# Screening crystals that contain gallium for a target minimum direct gap

Among 9 crystals that contain gallium, which one has a minimum direct gap of 0.709 eV? The tolerance is 0.080 eV. Candidates are calculated one after another with AM05 in Quantum ESPRESSO 7.5. The atomic positions and cell shapes were taken from a prior PBEsol relaxation.

Each candidate's mean atomic mass is already known. The table below shows these values.

| candidate | structure | mean atomic mass (u) |
|---|---|---|
| AlGa2InO6 | R3 | 37.7 |
| Ga5As2P3 | R3m | 59.1 |
| GaCuO2 | P6_3/mmc | 41.3 |
| Al2GaP3 | Cc | 36.1 |
| ScGaIn2N4 | R3m | 50.0 |
| GaAlSb2 | R3m | 85.1 |
| Sr2TaGaO6 | I4/m | 52.2 |
| Sc2GaIn2N5 | R3m | 45.9 |
| InGaZnO4 | R3m | 44.8 |

Earlier results for crystals that contain gallium show that those with a higher mean atomic mass mostly have a smaller minimum direct gap. This trend guides the choice of candidates.

First, ScGaIn2N4 is calculated. The result is 1.257 eV.

Too high, so we move to a higher mean atomic mass. The candidate is Ga5As2P3, at 59.1 u. The calculation yields 1.094 eV.

A straight line through the last two results puts the target at a mean atomic mass of about 80.6 u. Of the crystals left, GaAlSb2 comes nearest with 85.1 u, and it gives 0.303 eV.

The search ends here without a match. The results so far and the search rule place the wanted crystal at a mean atomic mass between 59.1 u and 85.1 u. None of the untried candidates has a mean atomic mass in that range. The closest result was that of Ga5As2P3, at 1.094 eV.